The aim is to find, among 9 crystals of three elements, one with a density of 5.019 g/cm³, within a tolerance of 0.300 g/cm³. The calculations use PBE in Quantum ESPRESSO and are done one candidate at a time.

The following table lists the known mean atomic mass of each candidate.

```
candidate  structure  mean atomic mass (u)
TaIrSi2       Pmn2_1                   107
LaPt2B        P6_222                   135
Zn4CBr4       I4/mmm                    66
ZrNb2N3         Immm                    53
Y2Ti2O7        Fd-3m                    35
Zr6Ga2Co       P-62m                    83
Al3Cu3Ru2      P-6m2                    59
TiNbO4        Pca2_1                    34
NaInO2          R-3m                    42
```

Among crystals of three elements, a higher mean atomic mass has mostly gone with a higher density in earlier results. We use this to pick the next candidate. The search begins with Zn4CBr4, and the result is 5.827 g/cm³. The result lies above the target, so the search moves to a lower mean atomic mass. Al3Cu3Ru2, at 59 u, gives 6.731 g/cm³. This did not go as the rule of thumb suggested: Al3Cu3Ru2 is further from the target. The mean atomic mass is only part of the picture, so we continue. Since the result exceeds the target, the next choice is NaInO2, whose mean atomic mass of 42 u is lower. It yields 5.463 g/cm³. A straight line through the last two results puts the target at a mean atomic mass of about 36 u. Of the remaining candidates, Y2Ti2O7 comes nearest (35 u), and it gives 4.882 g/cm³. This is the crystal we were looking for, and the search ends here.